# Searching films that contain nitrogen for a wanted ionisation energy

Goal: an ionisation energy of 5.90 eV, within 0.10 eV, among 14 films that contain nitrogen. The ionisation energy comes from r2SCAN+rVV10 calculations in the unnamed code, one candidate at a time.

Earlier calculations provide the mean nearest-neighbour distance for all candidates, listed here.

| candidate | crystal structure | film | mean nearest-neighbour distance (Å) |
|---|---|---|---|
| AlN(110) | zinc blende | 18.6 Å | 1.86 |
| ScN(110) | zinc blende | 6.8 Å | 2.03 |
| ZnMoN2(11-20) | P6_3/mmc | 5.8 Å | 1.92 |
| LaY4N5(11-20) | R-3m | 3.5 Å | 2.17 |
| WMoN2(11-20) | P3m1 | 5.8 Å | 1.96 |
| Al2PN(11-20) | P3m1 | 7.0 Å | 1.96 |
| KCSN(010) | Pbcm | 9.9 Å | 1.70 |
| YScInN3(110) | I4mm | 7.0 Å | 2.25 |
| ScInN2(11-20) | – | 7 Å, Sc at the surface | 2.06 |
| SiGeN2O(010) | Cm | 7.5 Å | 1.68 |
| Al3GaP2N2(11-20) | P3m1 | 7.0 Å | 2.01 |
| ZrZnN2(11-20) | P3m1 | 8.2 Å | 1.96 |
| ScAlN2(010) | Pna2_1 | 10.3 Å | 1.90 |
| NaGe2N3(110) | Cmc2_1 | 15.1 Å | 1.90 |

For films that contain nitrogen, earlier results suggest that a larger mean nearest-neighbour distance mostly goes with a lower ionisation energy, and the choice of candidates follows this.

1. I start with ScInN2(11-20), which gives 4.74 eV.
2. That is too low, so the next candidate should have a smaller mean nearest-neighbour distance: NaGe2N3(110), with 1.90 Å. It gives 4.85 eV.
3. Since the value is too low, a smaller mean nearest-neighbour distance is needed. KCSN(010) has 1.70 Å and gives 6.21 eV.
4. Too high, so I pick AlN(110), whose mean nearest-neighbour distance is larger at 1.86 Å. Its result is 5.85 eV.

So this is the crystal that fits the target of 5.90 eV. The search ends after four runs.